# Setting the minimum direct gap of Ga3InSb4 (Amm2) by adjusting the pressure

Using VASP at the PBE0 level, I search for the pressure that brings the minimum direct gap of Ga3InSb4 (Amm2) to 1.205 eV, with a tolerance of 0.020 eV. All structures were relaxed with r2SCAN prior to the calculations reported here. For this question I was limited to 0, 1, 2 and 4 GPa.

I start at 2 GPa and obtain 1.251 eV. Since the result is too high and one run does not indicate the direction, I add a run at 1 GPa, which gives 1.143 eV. No setting met the target. The target of 1.205 eV lies between the results for 1 GPa and 2 GPa, which are neighbouring settings, but neither result is within the tolerance. The closest is 2 GPa, with 1.251 eV. A linear interpolation between the two suggests the target would be reached at about 1.6 GPa.